### The strain along [001] under uniaxial stress at which AlGa4Sb3AsP (Cm) reaches a set uniaxial stress

The uniaxial stress of AlGa4Sb3AsP (Cm) depends on the strain along [001] under uniaxial stress. The aim is a value of −1.68 GPa, within 0.30 GPa. The runs use PET-MAD-S 1.6+D3(BJ) in UPET. Calculations are available only at -3, -1.5, +1.5 and +3 %.

At +3 %, the first run gives 3.20 GPa.

A result that is too high calls for a change of setting. The change is chosen because more stretching needs more tensile stress. +1.5 % is taken next. It yields 1.62 GPa.

The straight line through the last two points gives −1.6 %. The nearest possible setting is −1.5 %. There the value is −1.74 GPa.

The target of −1.68 GPa is reached within the tolerance. The search ends after three runs.

Below, each run appears as one row. The rows follow the order in which the runs were made.

| strain (%) | uniaxial stress (GPa) |
|---|---|
| 3 | 3.20 |
| 1.5 | 1.62 |
| −1.5 | −1.74 |